Using PBE in VASP, we calculate the volume per atom of MnTe (NiAs type) at several settings of the biaxial strain in the (0001) plane, looking for the one that gives 23.88 Å³ within 0.03 Å³. Runs are available at 0, +0.8, +1.6 and +2.4 % and at no other settings.

To begin, we try 0 %. The result is 23.46 Å³. It helps to recall that stretching a crystal usually gives it more volume. With the value too low, this points us toward +0.8 %, which gives 23.67 Å³. Drawing a straight line through the last two results, we expect the target near +1.60 %. We run at +1.6 %, the closest setting we can use, and get 23.88 Å³. That is within the tolerance, and no further runs are needed.